The task is to find the pressure at which BaO (rock salt) has a static permittivity of 81.20, within 3.00, using PBEsol calculations in VASP. The search is confined to 0, 2, 4 and 8 GPa, as these are the only settings at which runs can be made.

The first run, at 0 GPa, gives 108.36.

With the first run at a limit of the range and its value too high, the remaining candidates all lie on one side. Trying 2 GPa next gives 79.44.

Close enough: the search is complete.

Interpolated between the calculated points, the setting for exactly 81.20 comes to about 1.88 GPa.